# Matching a required band gap among crystals that contain scandium

Which of 15 crystals that contain scandium has a band gap of 4.871 eV, within 0.200 eV? The band gap is calculated with G0W0@PBEsol in VASP for one candidate at a time. The crystal structures had been relaxed beforehand with PBEsol.

For all candidates, the mean atomic mass is known beforehand. It is listed below.

| candidate | structure | mean atomic mass (u) |
|---|---|---|
| NaScO2 | R-3m | 24.99 |
| ScAgSe2 | P-3m1 | 77.69 |
| ScNiBi | half-Heusler | 104.21 |
| Sc2GaInO6 | P-6m2 | 37.04 |
| Sc2SiGeO7 | Cm | 27.51 |
| ScAlIn2N4 | P3m1 | 44.70 |
| ScInN2 | R-3m | 46.95 |
| Sc2BiIO4 | P4/mmm | 61.22 |
| ScGaN2 | P-3m1 | 35.67 |
| YScAl2O6 | P-3m1 | 28.38 |
| RbScSe2 | R-3m | 72.09 |
| ScAlGa2N4 | P-42m | 33.43 |
| ScAlGaInN4 | P2/m | 39.06 |
| ScTlSeS | P2/m | 90.09 |
| ScAl2B3N6 | P31m | 17.95 |

The choice of candidates rests on earlier results for crystals that contain scandium: in these, a higher mean atomic mass usually comes with a smaller band gap. The search starts with ScNiBi, which gives 0.475 eV. The value falls short of the target, so the search moves to a lower mean atomic mass, taking ScAlIn2N4 (44.70 u). Its result is 1.728 eV. Too low a result calls for a lower mean atomic mass. The choice falls on ScAl2B3N6, whose mean atomic mass is 17.95 u, and it gives 4.904 eV. The value matches 4.871 eV within the tolerance, so this is the crystal sought.